I want to find the biaxial strain in the (10-10) plane at which the volume per atom of ZnSe (wurtzite) reaches 22.91 Å³, within 0.07 Å³, using PBE calculations in VASP 6.6.1. My runs have to be done at one of -2.4, -1.2, 0, +1.2 and +2.4 %.

Starting at +2.4 %, I get 24.34 Å³. Result is too high. From physics, stretching a crystal usually gives it more volume. Next I ran +1.2 %, and it gave 23.97 Å³.

Drawing a straight line through the last two points puts the target near -2.2 %. At -2.4 %, the nearest available, the result is 22.95 Å³. Good enough: the result is within tolerance, and I made three runs in total.

The table below collects the runs from this entry in the order I ran them.

```
strain (%)	volume per atom (Å³)
2.4	24.34
1.2	23.97
-2.4	22.95
```